We wish to know the biaxial strain in the (0001) plane at which the density of Ga3InO6 (R3) comes to 6.503 g/cm³, give or take 0.010 g/cm³. Calculations with PBEsol, carried out in VASP, will settle the question. We are restricted to the settings -1.2, 0, +1.2 and +2.4 %, since runs are possible at these and at no others.

The first run, at 0 %, gives 6.686 g/cm³.

It is known that stretching a crystal usually lowers its density. With the present result too high, that points us towards +2.4 %, and the calculation there gives 6.500 g/cm³.

The target is reached at +2.4 %, where the value is 6.500 g/cm³, after two runs.